Crystals of space group I-42m: selection by maximum zone-centre phonon frequency without LO shift

The task is to find, among 9 crystals of space group I-42m, one with a maximum zone-centre phonon frequency without LO shift of 222.91 cm⁻¹ to within 20.00 cm⁻¹. Candidates are calculated one by one with r2SCAN in the unnamed code.

For each candidate, the mean nearest-neighbour distance has already been calculated. The values are as follows.

| candidate | mean nearest-neighbour distance (Å) |
|---|---|
| BeAl2SiN4 | 1.79 |
| Zn2AlAgSe4 | 2.44 |
| ScAl2BiO6 | 1.96 |
| CdAg2SnSe4 | 2.60 |
| CaTi2PbO6 | 2.08 |
| BeAl2SiP4 | 2.26 |
| BeAl2SiAs4 | 2.34 |
| Mn2GaAgTe4 | 2.69 |
| CdCu2SiTe4 | 2.60 |

Earlier results for crystals of space group I-42m show that those with a larger mean nearest-neighbour distance mostly have a lower maximum zone-centre phonon frequency without LO shift. This guides the choice of candidate.

1. Starting with CaTi2PbO6, one obtains 810.14 cm⁻¹.
2. With the result above the target, CdAg2SnSe4 follows, having a mean nearest-neighbour distance of 2.60 Å, which is larger. Its result is 226.74 cm⁻¹.

As the value meets the target of 222.91 cm⁻¹ within the tolerance, the search ends with this crystal.